At what strain along [11-20] under uniaxial stress does the transverse strain of Hf3CrMo2N6 (P3m1) reach −0.54 %, within 0.05 %? We answer this with SevenNet-l3i5 calculations in SevenNet 0.13.0. Only -2, -1, +1 and +2 % can be used as settings for the runs.

We started at −2 %, which gives 0.50 %. Because a crystal that is stretched in one direction usually shrinks across it, a result that is too high calls for a move towards +1 %. That run gives −0.27 %. Linearly, the target should lie near +2.1 %. The closest setting available is +2 %, and it gives −0.54 %. That is within the tolerance of the target, so the search stops here.

For reference, the table below gives every run in the order it was made.

| strain (%) | transverse strain (%) |
|---|---|
| −2 | 0.50 |
| 1 | −0.27 |
| 2 | −0.54 |